**Crystals that contain lithium: picking a crystal with the desired reflectance at 589 nm**

The target is a reflectance at 589 nm of 21.82 %, with a tolerance of 2.00 %, among 10 crystals that contain lithium. Each candidate is calculated separately with r2SCAN in VASP. The band gap of each candidate is already known from earlier calculations:

| candidate | structure | band gap (eV) |
|---|---|---|
| Li8Al3GaRh4 | P-43m | 0.00 |
| LiO | P4_2/mnm | 3.74 |
| Li3BiO4 | I-43m | 1.66 |
| Li8GeSnO8 | Amm2 | 3.94 |
| Li2GaRh | F-43m | 0.00 |
| Li2GaInS4 | I-42m | 2.56 |
| LiVO3 | R-3 | 2.90 |
| LiNbO3 | P4mm | 2.38 |
| Li3NbO4 | I-43m | 4.46 |
| Li2AlRh | F-43m | 0.00 |

Earlier results for crystals that contain lithium show that those with a larger band gap mostly have a lower reflectance at 589 nm. That guides the choice of the next candidate.

I started with Li2AlRh and got a reflectance at 589 nm of 68.58 %.

Too high. The next candidate is LiVO3, whose band gap is larger at 2.90 eV, and it gives 21.53 %.

That matches the target within the tolerance, so the search stops with this crystal.